Finding the share of Nb replaced by W at which NbC (rock salt) reaches a set volume per atom

Aim: find the share of Nb replaced by W at which the volume per atom of NbC (rock salt) reaches 10.685 Å³, within 0.040 Å³. Calculations with PBEsol in Quantum ESPRESSO answer this. The choice of setting is limited to 0, 37.5, 50, 87.5 and 100 %.

Start at 50 %. The run gives 10.598 Å³. This is too low. The direction is not yet known, so a second run is made at 87.5 %. It gives 10.344 Å³.

From the last two runs, a straight line puts the target at about 37 %. At 37.5 %, the closest setting, the run gives 10.697 Å³. This is close enough. The search stops.